**Finding the biaxial strain in the (0001) plane that gives CaMg2Sb2 (P-3m1) a chosen in-plane stress**

This section searches for the biaxial strain in the (0001) plane that gives CaMg2Sb2 (P-3m1) an in-plane stress of 0.836 GPa, within 0.200 GPa, using PET-OMAD-S+D3(BJ) in UPET 0.3.1. The workflow can run calculations only at -1.5, -0.75, +0.75 and +1.5 %.

We start at -1.5 % and obtain -1.601 GPa. The current value is too low. Since more stretching needs more tensile stress, the next setting has to lie on the side that corrects this, which is +0.75 %. It gives 0.749 GPa. This meets the target within the tolerance, and the search is complete after two runs.